### Which strain along [001] under uniaxial stress gives C (diamond) the wanted mean nearest-neighbour distance

The task is to find the strain along [001] under uniaxial stress at which C (diamond) has a mean nearest-neighbour distance of 1.555 Å, to within 0.001 Å. The calculations use PBE in CP2K. The choice of settings is limited to -0.8, 0, +0.8 and +1.6 %.

Starting at 0 % gives 1.548 Å. The value so far is too low. Since stretching a crystal usually moves its atoms apart, the next run uses +1.6 %. It gives 1.555 Å. The deviation from the target of 1.555 Å is within the tolerance, so no further runs are needed.